# Tuning the lattice parameter c of PbO2 (rutile) by pressure

The pressure required for PbO2 (rutile) to have a lattice parameter c of 3.4125 Å, within a tolerance of 0.0004 Å, is found through a series of r2SCAN calculations in VASP. Calculations are available only at the settings 0, 1.5, 3 and 6 GPa.

Starting at 6 GPa, the calculation returns 3.4039 Å. The value obtained so far is too low. Since pressure usually shortens the lattice parameters, the next run uses 3 GPa, which gives 3.4084 Å. The last two runs, joined by a straight line, point to roughly 0.3 GPa. At 0 GPa, the closest setting that can be used, the result is 3.4124 Å. This is within the tolerance, and the search ends after three runs.